At what biaxial strain in the (0001) plane does the minimum direct gap of Ga7As3P4 (R3) reach 0.993 eV, to within 0.010 eV? In this example we answer that question with PBEsol calculations in the unnamed plane-wave code. Only the following settings are available for the runs: -0.5, 0, +0.5 and +1 %.

Our first calculation is at 0 %. The result is 1.198 eV. Too high, then. One run alone does not show the direction, so we also run at +0.5 %, which gives 1.098 eV. A straight line through the last two runs reaches the target at about +1.03 %. The nearest setting available is +1 %, which gives 1.000 eV. That is close enough to the target of 0.993 eV, and we can stop.